A crystal with a given ionisation energy among films that contain chlorine

The task is to find, among 10 films that contain chlorine, a crystal whose ionisation energy is 6.8 eV within 0.1 eV. Each candidate is calculated in turn with PBE, using VASP 6.6.1. The crystal structures had been relaxed with PBEsol before these calculations. Table: band gap for each candidate, taken from earlier calculations.

```
candidate          crystal structure                     film  band gap (eV)
Na2HCl(11-20)                   R-3m                    3.7 Å          3.471
Li3Al3Cl2F10(110)                  –   9 Å, Cl at the surface          5.375
Na3Li2Cl5(001)                     –  14 Å, Li at the surface          5.001
Cd2PCl(11-20)                      –    9 Å, P at the surface          0.952
CaCl2(110)                  fluorite                    7.0 Å          4.289
BaCl2(10-10)                   P-62m                   20.8 Å          4.635
ZnCl2(100)                    Pna2_1                   12.8 Å          3.277
Sb2PClO(100)                  P4/nmm                    7.8 Å          0.546
Na2CdCl4(010)                   Pbam                   17.7 Å          3.925
AgCl(10-10)                 wurtzite                    7.3 Å          1.490
```

For films that contain chlorine, earlier results link band gap and ionisation energy: where the band gap is larger, the ionisation energy is mostly higher. This trend guides the choice.

The first candidate is Na2HCl(11-20), with an ionisation energy of 4.9 eV. The value falls short of the target. A crystal with a larger band gap is next, Li3Al3Cl2F10(110) with 5.375 eV, and it gives 8.2 eV. Joining the last two results by a straight line gives a band gap of about 4.567 eV. Among those left, BaCl2(10-10), at 4.635 eV, is nearest. Its result is 6.8 eV. Its value matches the target of 6.8 eV within the tolerance, so this is the crystal we were looking for.